# Steering AlFe3 (Fm-3m) towards a target magnetocrystalline anisotropy per volume through the strain along [110] under uniaxial stress

Our target is a magnetocrystalline anisotropy per volume of -0.100 MJ/m³ for AlFe3 (Fm-3m), within 0.010 MJ/m³, and the setting to vary is the strain along [110] under uniaxial stress. Each run is a PBEsol calculation in GPAW 26.7.0. Only certain settings are open to the calculations here, namely -0.75, 0, +0.75 and +1.5 %.

Starting at 0 %, we obtain 0.000 MJ/m³.

Too high, then. Since one result says nothing about the direction of change, a further run follows at +1.5 %, producing 0.157 MJ/m³.

Drawing a straight line through the two most recent results puts the target near -0.96 %. We run at -0.75 %, the closest setting on offer, and get -0.098 MJ/m³.

That lies within the tolerance, and no further runs are needed.